## Which biaxial strain in the (001) plane gives Ta2NbW3 (Cmmm) the wanted strain normal to the plane

Using r2SCAN in VASP, I searched for the biaxial strain in the (001) plane at which Ta2NbW3 (Cmmm) has a strain normal to the plane of -0.91 %, to within 0.20 %. The available runs cover -2, -1, +1 and +2 % and nothing in between.

At +2 % the result is -2.01 %.

With the value too low, I used what is known from physics: a crystal that is stretched in a plane usually gets thinner across it. That pointed me to -1 %, and the run gave 1.28 %.

Drawing a straight line through the last two results puts the target at about +1.0 %. At +1 %, the nearest setting I can use, the result is -1.03 %.

This lies close enough to the target of -0.91 %, and I stopped after three runs.